I was looking for one among 14 crystals that contain hafnium with a formation energy of -3.476 eV/atom, to within 0.100 eV/atom. Each candidate was calculated in turn in VASP using PBE. I started from the volume per atom values that earlier calculations had produced for the candidates:

```
candidate      structure  volume per atom (Å³)
ZrHfGe2             Pmmm                  19.2
Hf3TiS8            P-4m2                  19.9
HfWSiGe             Pmmm                  16.6
Hf5Mn2Bi          I4/mcm                  20.4
ZrHfS4              Pmmn                  20.6
ZrHf2C2N            I4mm                  12.4
Hf8C5               R-3m                  15.3
Hf4Ni4Ge7         I4/mmm                  15.4
HfTa3O8             C2/m                  12.2
ZrHfMo2O8           C222                  13.7
HfCoRh2Ir3As4         Pm                  15.5
HfTiSi2O8          I-4m2                  10.5
Zr2HfO6             Immm                  11.1
Sr2HfTiO6           C2/m                  13.1
```

I relied on a trend seen in earlier results for crystals that contain hafnium: a larger volume per atom mostly came with a higher formation energy.

The search began with HfCoRh2Ir3As4, for which I got -0.324 eV/atom. Since the value was too high, I went for Zr2HfO6, with a smaller volume per atom of 11.1 Å³. It came out at -3.418 eV/atom. With this crystal inside the tolerance, the search was complete after two runs.